The question here is which biaxial strain in the (10-10) plane brings the strain normal to the plane of ZnS (P6_3mc) to 1.0 % within 0.2 %. It is answered with Stillinger-Weber calculations in LAMMPS. The choice is limited to -1.6, -0.8, +0.8 and +1.6 %, because runs were possible only at these settings.

We start at −1.6 %, which gives 2.0 %. Up to this point the value was too high. It is known that a crystal that is stretched in a plane usually gets thinner across it, so the search moved to +0.8 % and obtained −0.9 %. The last two runs give a linear estimate of about −0.77 %. The nearest setting to this is −0.8 %, where the result is 1.0 %. The target is reached at −0.8 %, where the value is 1.0 %. The search took three runs.